Screening of crystals of space group P-1 for a chosen value of the density

Among 11 crystals of space group P-1, I look for a density of 4.152 g/cm³ within 0.200 g/cm³. Each candidate is calculated in turn with r2SCAN in the unnamed code.

The mean atomic mass is already known for every candidate and is listed below.

\begin{tabular}{lr}
\hline
candidate & mean atomic mass (u) \\
\hline
NaLi3PbO4 & 35.0 \\
MgSi & 26.2 \\
NbBiO4 & 61.0 \\
LiGaMo2O8 & 33.0 \\
AlGa3As2P2 & 56.0 \\
TaVO5 & 44.6 \\
TaNbV2Se8 & 84.0 \\
Al3GaAs2P2 & 45.3 \\
Ba2LaRuO6 & 61.1 \\
Ta2NbWO8 & 63.9 \\
RbKAs2F12 & 31.4 \\
\hline
\end{tabular}

In earlier results for crystals of space group P-1, candidates with a higher mean atomic mass mostly showed a higher density. I choose the next candidate accordingly.

I start with TaVO5, whose density comes out as 6.678 g/cm³. Since the value is too high, the next candidate should have a lower mean atomic mass. I take MgSi (26.2 u), which yields 2.317 g/cm³. From a linear estimate based on the last two results, I expect the target near a mean atomic mass of 33.9 u. The nearest remaining candidate is LiGaMo2O8, at 33.0 u, which yields 4.215 g/cm³. This crystal is the one sought, as its value is close enough to 4.152 g/cm³ to meet the tolerance.